Using LAMMPS with Stillinger-Weber, we search for the share of S replaced by Se at which the elastic constant C11 of Cd2HgS3 (P3m1) comes to 93.11 GPa within 0.60 GPa. Runs are only possible at the following settings: 0, 16.7, 66.7, 83.3 and 100 %.

The search begins at 16.7 %, with a result of 109.82 GPa. The value is above the target. One run alone cannot tell us the direction, so we try 83.3 % next and obtain 94.21 GPa. We are heading in the right direction but are not there yet. A run at 100 %, further along, gives 91.32 GPa. This search finds no suitable setting. The closest result is 94.21 GPa, from 83.3 %, and it belongs to the neighbouring pair 83.3 % and 100 %, whose results lie on either side of the target of 93.11 GPa without either being within the tolerance. A straight line between them reaches the target at roughly 90 %.